Density of states near the Fermi level among crystals that contain ruthenium

Among 10 crystals that contain ruthenium, a crystal with a density of states near the Fermi level within 0.03 states/eV per atom of 0.35 states/eV per atom is sought. Each candidate is calculated in turn with PBE, using CP2K. Before these calculations, all structures had been relaxed with PBEsol.

Each candidate's mean atomic mass is known beforehand and is given here.

| candidate | mean atomic mass (u) |
|---|---|
| Sr2ZrRuO6 (Amm2) | 46.4 |
| SrRu2PbO6 (I-42m) | 59.3 |
| Al3Ru (P-6m2) | 45.5 |
| CoRuSi4 (R-3m) | 45.4 |
| Ti2Ta2NbRu5 (P4/mmm) | 105.6 |
| TiCuRu2 (R3m) | 78.4 |
| La2AlRuO6 (Fm-3m) | 50.2 |
| RuSi (CsCl type) | 64.6 |
| HgRuAs2 (R3m) | 112.9 |
| TiRuP (P-62m) | 60.0 |

Earlier results for crystals that contain ruthenium show that those with a higher mean atomic mass mostly have a higher density of states near the Fermi level. This trend guides the choice of candidates.

For the first candidate, TiRuP, the density of states near the Fermi level comes out as 0.75 states/eV per atom. This lies above the target. With its lower mean atomic mass of 45.4 u, CoRuSi4 is calculated next and gives 0.35 states/eV per atom. With a result inside the tolerance, this is the crystal sought, found after two runs.